We next determine the biaxial strain in its plane that gives C (single layer) a mean nearest-neighbour distance of 1.4565 Å, within 0.0030 Å, through a series of PBE calculations in Quantum ESPRESSO. Runs are available at 0, +1.2, +2.4 and +4.8 % and at no other settings.

A first run at 0 % returns 1.4236 Å. The value so far is too low. Since stretching a crystal usually moves its atoms apart, the next run moved to +1.2 %, which gave 1.4407 Å. The linear estimate based on the last two runs is about +2.3 %. Running at +2.4 %, the nearest setting on offer, gives 1.4577 Å. That result lies within the tolerance, and no further runs were needed. The search took three runs in total.